# Search for the biaxial strain in the (001) plane at which CsCu2Cl3 (Cmcm) reaches a set density

I want to find the biaxial strain in the (001) plane at which CsCu2Cl3 (Cmcm) has a density of 3.991 g/cm³, within 0.008 g/cm³. For this, I run PBEsol calculations in GPAW. The protocol allows runs at -0.8, 0, +0.8 and +1.6 % and at no other settings.

At 0 %, the first calculation yields 3.974 g/cm³.

So far the value is too low. It is known that stretching a crystal usually lowers its density. I therefore choose -0.8 % as the next setting and obtain 4.013 g/cm³.

I stop here with no setting inside the tolerance. The results for the adjacent settings -0.8 % and 0 % lie on either side of 3.991 g/cm³. Of these, 0 % comes closer, at 3.974 g/cm³. Interpolating linearly between them, I would expect the target at about -0.35 %.